Screening crystals that contain lithium by maximum zone-centre phonon frequency without LO shift

The question was which of 17 crystals that contain lithium has a maximum zone-centre phonon frequency without LO shift of 326.03 cm⁻¹, within 10.00 cm⁻¹. The maximum zone-centre phonon frequency without LO shift had to be calculated with rev-vdW-DF2 in CP2K 2026.2 for one candidate at a time. The table below lists the volume per atom of each candidate, as known from earlier calculations.

| candidate | structure | volume per atom (Å³) |
|---|---|---|
| LiGaTe2 | R3m | 30.22 |
| KLiTe | P6_3/mmc | 30.49 |
| LiCSN | R3m | 20.09 |
| LiInTe2 | R3m | 33.33 |
| LiCdBi | P4/nmm | 24.16 |
| BaLiSb | P-6m2 | 32.04 |
| LiInTe2 | P-4m2 | 33.33 |
| BaLiBi | P-6m2 | 34.06 |
| Li3Y | Fm-3m | 23.45 |
| Li3N | ReO3 type | 14.70 |
| Li2ZnIr | F-43m | 13.37 |
| Li2AlAg | F-43m | 15.63 |
| LiGaSeS | I2_12_12_1 | 21.93 |
| LiInSeS | I2_12_12_1 | 24.74 |
| RbLiSe | P4/nmm | 26.82 |
| LiAlTe2 | R3m | 30.04 |
| BaLiAs | P-6m2 | 27.14 |

Earlier results for crystals that contain lithium show that those with a larger volume per atom mostly have a lower maximum zone-centre phonon frequency without LO shift. I used this to guide the choice of candidates.

1. Starting with LiGaTe2, I obtained a maximum zone-centre phonon frequency without LO shift of 391.21 cm⁻¹.
2. The result being too high, the next candidate was KLiTe, which has a larger volume per atom (30.49 Å³). It gave 340.96 cm⁻¹.
3. To bring the value down, the next crystal needed a larger volume per atom. I took BaLiSb, with 32.04 Å³, and the result was 339.72 cm⁻¹.
4. That is too high, so I took a crystal with a larger volume per atom next: LiInTe2 (R3m), with a volume per atom of 33.33 Å³. It gave 371.30 cm⁻¹.
5. This went against the rule of thumb: with LiInTe2 (R3m), the value moved further from the target. Evidently the volume per atom is not the only factor, and I continued. As the value was too high, I moved to BaLiBi, whose volume per atom of 34.06 Å³ is larger. It gave 326.77 cm⁻¹.

This is the crystal sought. The search took five runs in total.